At which pressure does the lattice parameter c of BaSrZrHfO6 (P2/m) come to 5.786 Å, within 0.005 Å? I tried to answer this with PBE calculations in the unnamed plane-wave code. Only the following settings could be computed: 0, 2, 4, 6 and 8 GPa.

The first calculation, at 0 GPa, comes out at 5.895 Å. So far the value was too high. It is well established that pressure usually shortens the lattice parameters, so the next setting to try was 4 GPa, and it gave 5.838 Å. A straight line through the last two runs reaches the target at about 7.6 GPa. The nearest setting available is 8 GPa, and it gives 5.786 Å. That is close enough to the target of 5.786 Å, so the search ends after three runs.